Among 11 crystals of space group C2/m, a crystal is sought whose formation energy equals -1.973 eV/atom to within 0.060 eV/atom. Candidates are calculated one after the other with PBEsol+D3 in SIESTA 5.4.2.

For each candidate, the mean nearest-neighbour distance has been obtained in earlier calculations. These values are as follows.

| candidate | mean nearest-neighbour distance (Å) |
|---|---|
| Sr2Sb2S3O2 | 2.3367 |
| Sb4Se3S3 | 2.7401 |
| MgCdCl4 | 2.5380 |
| Ca6Si2SO | 2.5047 |
| Al2O3 | 1.7904 |
| In4Se3S | 2.6073 |
| LiAsI4 | 2.8816 |
| SiSn3O8 | 1.9103 |
| LiAsBr4 | 2.6595 |
| SiGe3O8 | 1.8326 |
| MgZnCl4 | 2.4650 |

For crystals of space group C2/m, earlier results indicate that the formation energy is mostly higher where the mean nearest-neighbour distance is larger. The choice of the next candidate follows this.

The first crystal calculated is MgZnCl4, with the result -1.709 eV/atom. The result lies above the target. Moving to a smaller mean nearest-neighbour distance, the next candidate is Sr2Sb2S3O2, at 2.3367 Å, and it gives -1.808 eV/atom. With the value too high, SiSn3O8 is chosen next for its smaller mean nearest-neighbour distance of 1.9103 Å. Its result is -1.920 eV/atom. The result matches the target of -1.973 eV/atom, so this is the crystal that was looked for.